Finding the share of Al replaced by Ga that gives AlN (zinc blende) a prescribed lattice parameter a

The question to be answered is at which share of Al replaced by Ga the lattice parameter a of AlN (zinc blende) reaches 4.383 Å, within 0.006 Å. It is answered by calculations with PBEsol+D3(BJ)-ATM in the unnamed code. Only a limited set of settings is available for the calculations, namely 0, 25, 50, 75 and 100 %.

The search is begun at 75 %, where 4.446 Å is found. As the result lies too high and one run gives no direction, a second calculation is carried out at 25 %. It yields 4.386 Å. The required value, 4.383 Å, is reproduced within the tolerance, and the search is concluded.